The aim here is to find which of 13 crystals that contain lead has a formation energy of -1.20 eV/atom within 0.08 eV/atom, calculating the formation energy with rev-vdW-DF2 in Quantum ESPRESSO for one candidate at a time. The table below lists the mean nearest-neighbour distance of each candidate, as known from earlier calculations.

```
candidate    structure  mean nearest-neighbour distance (Å)
PbS          rock salt                               2.9716
ZnPbSeS          P-6m2                               2.5231
Hf3Ge2Pb3C4       P3m1                               2.2967
Ge2Sn2Pb3C3       P3m1                               2.3919
AuPb2SbTe5        P3m1                               3.0686
PbBrF           P4/nmm                               2.7731
BePbS2            P3m1                               2.3493
Ge3Sn4Pb4C5       P3m1                               2.4339
SnPbBr4           P2/m                               3.0242
PbBr2        CdI2 type                               3.0580
Si5SnPbC5         P3m1                               2.0075
SnPbCl4           P2/m                               2.8881
HgPbS2            Amm2                               2.7050
```

Earlier results for crystals that contain lead show that those with a larger mean nearest-neighbour distance mostly have a lower formation energy, and this guided the choice of candidates.

The first candidate is Si5SnPbC5, whose formation energy comes out as -0.10 eV/atom.

To bring the value down, the search moves to a larger mean nearest-neighbour distance and takes Ge3Sn4Pb4C5 (2.4339 Å), which gives 0.91 eV/atom.

The result for Ge3Sn4Pb4C5 moved away from the target, against the rule of thumb, so the mean nearest-neighbour distance is evidently not all that counts. The search goes on. Since the result lies above the target, the next candidate has a larger mean nearest-neighbour distance. It is PbBr2, at 3.0580 Å, and it gives -1.14 eV/atom.

That matches -1.20 eV/atom within the tolerance, so this crystal is the one being looked for.